**Finding the share of B replaced by Ga that gives AlB2N3 (P3m1) a chosen density**

The question here is at which share of B replaced by Ga the density of AlB2N3 (P3m1) reaches 3.759 g/cm³, to within 0.090 g/cm³. We answer it with PBEsol calculations in the unnamed code. The set of possible runs is fixed: 0, 12.5, 50, 75 and 100 %.

We start at 50 %, which gives 4.559 g/cm³.

That is too high, and a single run does not show which way to go, so a second run is made at 100 %. It gives 5.208 g/cm³.

The result moved away from the target, so 12.5 %, in the opposite direction, is next. It yields 3.733 g/cm³.

That is close enough to the target of 3.759 g/cm³, and the search stops after three runs.

Between the runs, the value would be exactly 3.759 g/cm³ at about 13.7 %, by interpolation.